The task was to determine at which share of K replaced by Cs KS (P-62m) has a mean nearest-neighbour distance of 2.746 Å to within 0.006 Å. I answered it with PBEsol runs in VASP. In this setup, runs are possible only at 0, 16.7, 50, 83.3 and 100 %.

Starting point: 50 %, result 2.699 Å.

The value is below the target. To find the direction, I tried 16.7 %, which gave 2.655 Å.

The linear estimate from the two latest runs is 86 %. Taking the nearest setting, 83.3 %, I obtained 2.744 Å.

The result lies within the tolerance of the target, so no further runs are needed.

Below I list the complete set of runs described so far, ordered as they were made.

| share replaced (%) | mean nearest-neighbour distance (Å) |
|---|---|
| 50 | 2.699 |
| 16.7 | 2.655 |
| 83.3 | 2.744 |